**Determination of the pressure at which Al3Co2CuW2 (Pmmm) attains a target lattice parameter a**

Calculations with PBE in Quantum ESPRESSO were used to find the pressure that brings the lattice parameter a of Al3Co2CuW2 (Pmmm) to 3.5970 Å within 0.0030 Å. The computed settings are restricted to 0, 4, 8 and 12 GPa.

Starting at 12 GPa, the calculation gives 3.5785 Å. The result is too low. The side of the next step is fixed by the fact that pressure usually shortens the lattice parameters, and the run at 8 GPa gave 3.5969 Å. With this result inside the tolerance, the search is complete. It required two runs.